Which biaxial strain in the (0001) plane gives ZrSnTe4 (P-3m1) a mean nearest-neighbour distance of 2.929 Å, within 0.001 Å? Runs with r2SCAN+D3(BJ) in VASP 6.6.1 settle it. The search is limited to -0.5, 0, +0.5 and +1 %, as runs at other settings are not possible.

A run at -0.5 % yields 2.920 Å. The value so far is too low. Since stretching a crystal usually moves its atoms apart, the next setting is +0.5 %. It gives 2.929 Å. That result is close enough to 2.929 Å. The search stops after two runs.